I search for the strain along [010] under uniaxial stress that gives TiNbN2 (C2/m) a volume per atom of 9.98 Å³, within 0.01 Å³. The runs use PBEsol in VASP. I can run the calculations at -1.5, -0.75, 0, +0.75 and +1.5 % and at no other settings.

The first run, at 0 %, gives 9.92 Å³.
At this point the result is too low, and stretching a crystal usually gives it more volume. That points to +1.5 %, and the run there gives 9.98 Å³.
With 9.98 Å³ at +1.5 %, the target is met after two runs.